This search finds the strain along [100] under uniaxial stress that gives Ta2O5 (Pmmn) a minimum direct gap of 4.145 eV, within 0.005 eV. Each run is an HSE06 calculation in VASP. Before these calculations, all structures had been relaxed with PBEsol. Only the settings -1, -0.5, 0, +0.5 and +1 % can be computed.

The first run, at 0 %, gives 4.118 eV. Below the target, and with one run the way to go is unclear. The run at +1 % gives 4.075 eV.

A straight line through the two latest results meets the target near −0.63 %, so the next run uses −0.5 % and gives 4.142 eV. The value falls within the tolerance, and no further runs are needed.